The question for Cu5W (P6_322) is at which pressure its volume per atom reaches 12.69 Å³, within 0.04 Å³. We answer it with PBE calculations in VASP. The setup allows runs at 0, 3, 6, 9 and 12 GPa only, and nothing in between.

The first run, at 0 GPa, gives 12.79 Å³.
Our current value was too high. Physics helps here: pressure lowers the volume per atom. That fixes the side of the next setting, 3 GPa, and the run there gave 12.57 Å³.
We stopped here with no setting inside the tolerance. The results for 0 GPa and 3 GPa, two neighbouring settings, lie on either side of 12.69 Å³. The closest is 0 GPa with 12.79 Å³, and a straight line between the two points reaches the target near 1.4 GPa.